This record asks which of 12 crystals of space group Cm has an effective electron mass of 0.35 mₑ, to within 0.02 mₑ. The effective electron mass is calculated for one candidate at a time with r2SCAN in GPAW. The table below lists the band gap of each candidate, taken from earlier calculations.

\begin{tabular}{lr}
\hline
candidate & band gap (eV) \\
\hline
CaZrO3 & 3.562 \\
GeSnTeSe & 0.317 \\
LaLu5ScAlO12 & 4.443 \\
Si2Ge3Sn & 0.417 \\
Cd7Te5SeS & 0.921 \\
Al2GaCd3As3Se3 & 1.322 \\
Al3InO6 & 4.027 \\
MnCdTe2 & 1.687 \\
InBi3Te5Se & 0.648 \\
KPTeH2O3 & 3.560 \\
Zn3Cd2SeS4 & 1.845 \\
ZrSi2Ge4SnO16 & 2.824 \\
\hline
\end{tabular}

Earlier work on crystals of space group Cm suggests that their band gaps and effective electron masses mostly rise together, a larger band gap going with a larger effective electron mass. That guided the selection here.

The first candidate is CaZrO3, with an effective electron mass of 1.21 mₑ. The value is above the target, so GeSnTeSe is chosen for its smaller band gap of 0.317 eV. Its result is 0.18 mₑ. Taking the last two results as points on a straight line places the target at a band gap near 0.853 eV. With 0.921 eV, Cd7Te5SeS is the nearest remaining candidate. It gives 0.09 mₑ. Cd7Te5SeS did not follow the expected tendency and moved away from the target, so band gap is only a partial guide. Further candidates follow. As the result falls short of the target, the next candidate has a larger band gap. Zn3Cd2SeS4 (1.845 eV) yields 0.16 mₑ. As the result falls short of the target, the next candidate has a larger band gap. ZrSi2Ge4SnO16 (2.824 eV) yields 0.35 mₑ. The result lies within the tolerance, which makes this the crystal being looked for.